## Biaxial strain in the (001) plane and the mean nearest-neighbour distance of GaB2N3 (Imm2)

The target is a mean nearest-neighbour distance of 1.609 Å for GaB2N3 (Imm2), within 0.001 Å. To find the biaxial strain in the (001) plane that gives it, runs with PET-OMAD-S in UPET 0.3.1 were made. Only the following settings are available for the runs: -1.6, -0.8, 0, +0.8 and +1.6 %.

The first run, at -0.8 %, gives 1.614 Å. So far the value is too high. Since stretching a crystal usually moves its atoms apart, the next setting lies on the side that corrects this, and -1.6 % gives 1.609 Å. That is close enough to 1.609 Å, so the search stops after two runs.